Among 12 crystals of three elements, is there one whose maximum zone-centre phonon frequency without LO shift comes to 300.56 cm⁻¹, within 20.00 cm⁻¹? The maximum zone-centre phonon frequency without LO shift of each candidate is worked out in turn, using PBE in the unnamed code. The volume per atom of every candidate is known from earlier calculations and is listed here.

```
candidate  structure  volume per atom (Å³)
LiCoF4        P2_1/c                  11.3
LiBiO3          R-3c                  12.4
Sc2GaN3         Immm                  11.0
KTe2O6         Fd-3m                  16.1
InAlN2            Cm                  13.1
Na3SI            R3m                  30.2
Cu2AgSn       P4/mmm                  16.3
TiSe2O6       P2_1/c                  15.1
Na3CuI4        P-43m                  40.6
MgZn2Se3        Pmm2                  24.7
Mg4As2O9       P-3c1                  10.2
NiIrSi2       Pmc2_1                  13.4
```

Earlier results for crystals of three elements show that those with a larger volume per atom mostly have a lower maximum zone-centre phonon frequency without LO shift, which helps to guide the choice. First up is KTe2O6: its maximum zone-centre phonon frequency without LO shift comes out at 549.26 cm⁻¹. The last result is too high. Going to a larger volume per atom means MgZn2Se3, with 24.7 Å³, and its result is 295.75 cm⁻¹. That settles it: this is the crystal that meets the target of 300.56 cm⁻¹.